Finding the biaxial strain in the (001) plane at which Ti2NbVSi4 (Pmmm) reaches a target strain normal to the plane

To find the biaxial strain in the (001) plane that gives Ti2NbVSi4 (Pmmm) a strain normal to the plane of 2.02 % (within 0.30 %), I ran a series of PET-MAD-S 1.6 calculations in UPET 0.3.1. Of all the settings one might want, only -3, -1.5, +1.5 and +3 % can actually be computed.

A first run at +1.5 % comes out at -1.30 %. Here it helps to recall that a crystal that is stretched in a plane usually gets thinner across it. The value is currently too low, so the next run uses -3 % and gives 2.81 %. A linear estimate based on the last two runs suggests -2.1 %. The closest setting is -1.5 %, and the calculation there gives 1.41 %. The neighbouring settings -3 % and -1.5 % give results on either side of 2.02 %, but both miss the tolerance, and there is nothing in between to try. The better of the two is -1.5 %, with 1.41 %. Linear interpolation between them suggests the target would be reached at about -2.2 %.